**Searching over the biaxial strain in the (0001) plane for a wanted strain normal to the plane in Y2GaInO6 (P-6m2)**

The target for Y2GaInO6 (P-6m2) is a strain normal to the plane of -1.240 %, within 0.200 %. The setting to find is the biaxial strain in the (0001) plane, and MACE-MPA-0 calculations in MACE are used for it. Keep in mind that runs are restricted to -2, -1, +1 and +2 %.

We start at +2 % and get -2.266 %. So far the result is too low. We know that a crystal that is stretched in a plane usually gets thinner across it. That points to -1 %, which gives 1.138 %. The last two runs, joined by a straight line, point to about +1.1 %. So the next run is at +1 %, the nearest setting available, and it gives -1.136 %. That is within the tolerance, so the search stops here.